The question is which biaxial strain in the (001) plane brings the strain normal to the plane of Al5SbAs4 (I-4m2) to 0.448 %, within 0.100 %. Calculations with PBEsol in VASP 6.6.1 answer it. The set of possible settings is limited to -1, -0.5, +0.5 and +1 %.

First setting: +0.5 %. Result: -0.518 %. So far the result is too low. Since a crystal that is stretched in a plane usually gets thinner across it, the next setting is -0.5 %. It gave 0.511 %. This matches the target within the tolerance. The search ends here. An interpolation between the runs places an exact 0.448 % at about -0.439 %.